Searching crystals of two elements for a given minimum direct gap

There are 12 crystals of two elements to choose from. We look for one with a minimum direct gap of 8.697 eV, within 0.200 eV, calculating one candidate at a time with PBE in FLEUR MaX-R8.1. The crystal structures had been relaxed beforehand with a different method, r2SCAN.

The candidates and their known mean atomic masses appear in the table.

```
candidate	structure	mean atomic mass (u)
LiBr	rock salt	43
Na3Sb	Fm-3m	48
ZnS	zinc blende	49
RbI	CsCl type	106
AlP	wurtzite	29
KCl	rock salt	37
BeF2	P3_121	16
GeTe	rock salt	100
Li3Sb	P6_3/mmc	36
KBr	rock salt	60
KF	rock salt	29
ZrO2	P4_2/nmc	41
```

Among crystals of two elements, a higher mean atomic mass has in earlier results mostly gone together with a smaller minimum direct gap. The search draws on this tendency.

A first calculation for GeTe gives a minimum direct gap of 0.302 eV. This is too low, so a crystal with a lower mean atomic mass comes next. It is BeF2, with a mean atomic mass of 16 u, and it gives 8.763 eV. This value is close enough to the target of 8.697 eV. The search among the crystals ends here.